TiPtS4 (P2/m): the pressure that gives the wanted lattice parameter a

At which pressure does the lattice parameter a of TiPtS4 (P2/m) come to 5.142 Å, within 0.010 Å? This is determined with PBE+D3(BJ) in VASP. Calculations are available for 0, 1.5, 3 and 4.5 GPa only.

Starting at 0 GPa, a value of 5.439 Å is obtained.

The result is too high, and pressure usually shortens the lattice parameters. The next setting is therefore 3 GPa, for which 5.210 Å is obtained.

A linear estimate from the last two runs places the target at about 3.9 GPa, so the nearest available setting, 4.5 GPa, is used. It gives 5.143 Å.

This result lies within the tolerance, so no further runs are made.